With SevenNet-0 in SevenNet 0.13.0, 10 crystals that contain aluminium are calculated one at a time until a Young's modulus within 3.0 GPa of 146.0 GPa is found. The volume per atom of each candidate is known from earlier calculations and is listed below.

| candidate | volume per atom (Å³) |
|---|---|
| Ta3NbAl12 (Im-3m) | 16.00 |
| Al2CuAg (R3m) | 15.36 |
| AlGaCdS4 (I-4) | 23.55 |
| Mn3Al3Ir2 (P-6m2) | 15.52 |
| Al4NiRhIr2 (P4mm) | 13.22 |
| AlAs (wurtzite) | 23.58 |
| AlAuTeSe (R3m) | 28.43 |
| Al6Ni3Rh2Ru (Pmm2) | 12.92 |
| AlGa2Cu3O6 (C2/m) | 10.97 |
| Al2In3AsP4 (Cm) | 24.49 |

Among crystals that contain aluminium, earlier calculations indicate that a larger volume per atom usually goes with a lower Young's modulus, and the search is guided accordingly.

The calculation of Al6Ni3Rh2Ru, as first candidate, yields 109.8 GPa. This is too low, so a crystal with a smaller volume per atom is taken next: AlGa2Cu3O6, with 10.97 Å³. It gives 144.4 GPa. The result matches the target of 146.0 GPa, so this crystal is the one looked for, found after two runs.